Target: a Grüneisen parameter of 0.848 for BP (zinc blende), within 0.005. Setting to vary: share of P replaced by Sb. Each value is calculated with PBEsol in VASP. Only 0, 25, 50, 75 and 100 % can be used as settings.

The first run is at 75 %. It gives 0.838.

That is below the target. A single run cannot tell the direction, so we also try 100 %. It gives 0.850. This is within the tolerance. The search ends after two runs.